Among 10 crystals of space group P-43m that contain sulfur, we look for one whose band gap is 1.353 eV, to within 0.050 eV. Each candidate is calculated in turn with PBE, using SIESTA. The table below lists the volume per atom of each candidate, as known from earlier calculations.

| candidate | volume per atom (Å³) |
|---|---|
| Cd4TeS3 | 28.56 |
| Zn4Te3S | 26.72 |
| MgZn3S4 | 20.91 |
| Cd4Te3S | 33.66 |
| Sc3BePS4 | 19.76 |
| Cd3HgS4 | 25.82 |
| NbAg3S4 | 27.78 |
| Zn4TeS3 | 22.13 |
| BeBi3PS4 | 25.39 |
| Zn4SeS3 | 20.89 |

Among crystals of space group P-43m that contain sulfur, a larger volume per atom has mostly gone together with a smaller band gap in earlier results, and the search makes use of this.

The first candidate is Cd4TeS3, whose band gap comes out as 0.761 eV. The value falls short, so we pick BeBi3PS4, whose volume per atom is smaller at 25.39 Å³. It yields 0.468 eV. Contrary to the rule of thumb, BeBi3PS4 lies further from the target. Evidently the volume per atom is not the whole story, and we continue. To bring the value up, we move to a smaller volume per atom and take Sc3BePS4, at 19.76 Å³. The calculation gives 1.319 eV. The result meets the target of 1.353 eV within the tolerance, and this crystal is the one sought.